This report covers a search for the biaxial strain in the (0001) plane that gives Zn2GeSnO6 (R3) a mean nearest-neighbour distance of 1.941 Å within 0.001 Å, based on rigid-ion Morse calculations in LAMMPS 22 Jul 2025. Runs can only be made at the following settings: -1.5, -0.75, 0, +0.75 and +1.5 %.

At -1.5 %, the first calculation yields 1.925 Å.
Status: the value is too low. It is known that stretching a crystal usually moves its atoms apart. Setting -0.75 % lies on the side this indicates, and its result is 1.930 Å.
A straight line through the two latest points meets the target near +0.90 %, so +0.75 % is chosen. Result: 1.941 Å.
That meets the target of 1.941 Å within the set tolerance, so no further runs are needed.